In this exercise, we look for the pressure at which RuSe2 (Pa-3) has a change in volume per atom of −1.0 %, to within 0.1 %. The calculations use PBEsol in Quantum ESPRESSO 7.5. The settings you can choose from are 1.5, 3, 4.5 and 6 GPa, and nothing in between can be run.

We start at 4.5 GPa and get −2.6 %. That is too low. One run does not show which way to go, so the second run is at 1.5 GPa. It gives −0.9 %. This lies within the tolerance of the target, so no further runs are needed.